Let's search 13 crystals that contain silver for one whose maximum zone-centre phonon frequency without LO shift comes to 384 cm⁻¹, within 20 cm⁻¹, calculating one candidate at a time with MACE-MPA-0 in MACE 0.3.16. The table below lists the mean nearest-neighbour distance of each candidate, known from earlier calculations.

| candidate | structure | mean nearest-neighbour distance (Å) |
|---|---|---|
| AgMo5 | P2/m | 2.6793 |
| Al3Ag | P4/mmm | 2.8542 |
| Cd2AgAuSb2 | R3m | 2.8806 |
| AgAu | P4/mmm | 2.9318 |
| LaHf2AgO6 | P4/mmm | 2.2125 |
| AlGa3Ag4O8 | P-3m1 | 2.0369 |
| CsAgGe2Cl6 | P4/mmm | 2.7720 |
| K3Cr2AgO8 | P-3m1 | 1.9544 |
| NbAg3S4 | P-43m | 2.4345 |
| AgPt3 | Cu3Au type | 2.8217 |
| Al3CuAg | P3m1 | 2.5234 |
| Li3Ag2BrCl4 | R3m | 2.4755 |
| CuAgPtSn | F-43m | 2.8002 |

Here is what guides the choice: among crystals that contain silver, a larger mean nearest-neighbour distance mostly goes with a lower maximum zone-centre phonon frequency without LO shift, going by earlier results.

1. We start with CuAgPtSn, whose maximum zone-centre phonon frequency without LO shift comes out as 150 cm⁻¹.
2. Below the target. Next is Al3CuAg, whose mean nearest-neighbour distance is smaller at 2.5234 Å, giving 310 cm⁻¹.
3. A straight line through the last two results puts the target at a mean nearest-neighbour distance of about 2.3954 Å. Of the candidates left, NbAg3S4 is nearest, at 2.4345 Å, and gives 374 cm⁻¹.

That matches 384 cm⁻¹, so the search ends here after three runs.